We search for the pressure at which the mean nearest-neighbour distance of KBr (rock salt) reaches 3.0993 Å within 0.0090 Å, computing each run with PBE+D3(BJ) in ABINIT 10.8.3. Runs are possible only at 0, 1, 2 and 4 GPa, and the search therefore stays within this set.

Starting at 0 GPa, we find 3.2821 Å. The current value is too high. Since pressure usually brings the atoms closer together, the search moves to 1 GPa, which gives 3.2229 Å. A linear estimate from the last two runs places the target near 3.1 GPa. We run at 4 GPa, the closest setting available, and obtain 3.1046 Å. The result meets the target of 3.0993 Å within the tolerance, so the search stops here.